**Determination of the strain along [1-100] under uniaxial stress at which LaCu3Pt2 (P6/mmm) attains a target density**

It was to be determined at which strain along [1-100] under uniaxial stress the density of LaCu3Pt2 (P6/mmm) comes to 12.177 g/cm³ within 0.007 g/cm³. Calculations were performed with VASP 6.6.1 at the PBEsol level. No runs can be carried out except at -1.6, -0.8, 0, +0.8 and +1.6 %.

The starting point was +1.6 %, for which 12.053 g/cm³ was found. So far the result is too low. It is known that stretching a crystal usually lowers its density. Accordingly, +0.8 % is chosen as the next setting, and 12.088 g/cm³ is obtained. According to a straight line through the last two runs, the target lies at about -1.23 %. The closest setting available, -1.6 %, gave 12.193 g/cm³.

The target falls between the values obtained at -1.6 % and +0.8 %. An intermediate run at 0 % gave 12.124 g/cm³. The runs at -1.6 % and 0 % lie on either side of the target. Accordingly, -0.8 % was tried next, yielding 12.159 g/cm³. No setting is found that meets the tolerance. The results for the neighbouring settings -1.6 % and -0.8 % enclose the target of 12.177 g/cm³ without reaching it closely enough. The best result, 12.193 g/cm³, is recorded for -1.6 %. Linear interpolation gives about -1.22 % as the point where the target would be met.